Selecting among films that contain selenium by ionisation energy

Which of 10 films that contain selenium has an ionisation energy of 5.689 eV, within 0.060 eV? To answer this, the ionisation energy is calculated with PBE in VASP 6.6.1 for one candidate after another. The following table gives the band gap of the candidates, based on earlier calculations.

| candidate | crystal structure | film | band gap (eV) |
|---|---|---|---|
| ZnCdSeS(11-20) | P3m1 | 6.1 Å | 1.986 |
| Na3AsSe4(100) | P-42_1c | 14.8 Å | 0.798 |
| GaPSe4(100) | I-4 | 12.0 Å | 1.319 |
| Pb6SeS5(110) | P2/m | 7.4 Å | 0.984 |
| SnPb4Te4Se(11-20) | R3m | 4.6 Å | 1.130 |
| InAgSe2(110) | I-42d | 10.9 Å | 0.922 |
| SnSe2(001) | Fd-3m | 8.3 Å | 0.362 |
| SnPbSe2(100) | P4/nmm | 8.7 Å | 0.836 |
| SnPb4SeS4(100) | I4mm | 6.4 Å | 0.490 |
| AlInCu2Se4(11-20) | P-3m1 | 3.9 Å | 1.911 |

Among films that contain selenium, a larger band gap has mostly gone together with a higher ionisation energy in earlier results, and the search uses this to choose the next candidate.

The first candidate is ZnCdSeS(11-20), and its ionisation energy comes out at 5.930 eV.

Since the value is too high, the next choice is AlInCu2Se4(11-20), with a smaller band gap of 1.911 eV. The result is 5.718 eV.

With this result, the search for a crystal near 5.689 eV is complete.